Calculations with PBE in VASP are used to find the biaxial strain in the (001) plane at which the in-plane stress of Mn3SnC (Pm-3m) matches -10.226 GPa, with a tolerance of 0.900 GPa. Runs were possible at -2, -1, +1 and +2 % only, and the discussion below is confined to these settings.

Beginning at +1 %, the first run returns 4.298 GPa. At -1 %, the calculation gives -4.824 GPa. This setting was selected because the preceding value was too high and because more stretching needs more tensile stress. The straight line defined by the last two results crosses the target at roughly -2.2 %. The run at -2 %, the nearest setting, gives -10.183 GPa. As this value is within the tolerance of the target, the search is concluded, having required three runs in total.